I need the share of Zn replaced by Mg at which Zn3HgTe2S2 (Cm) has a density of 5.694 g/cm³, with a tolerance of 0.080 g/cm³. To find it I ran PBEsol calculations in VASP at several settings. The settings open to me are 0, 16.7, 66.7, 83.3 and 100 %. Nothing in between can be run.

The first run, at 83.3 %, gives 4.644 g/cm³. The result lies below the target. To see which way the value moves, I made a second run at 66.7 %. It comes out at 4.889 g/cm³.

A linear estimate from the last two points puts the target near 12 %. I ran the closest setting, 16.7 %, and got 5.678 g/cm³. The result is within tolerance of the target, so no further runs are needed. Total: three runs.

The complete run log, in order of execution, is as follows.

| share replaced (%) | density (g/cm³) |
|---|---|
| 83.3 | 4.644 |
| 66.7 | 4.889 |
| 16.7 | 5.678 |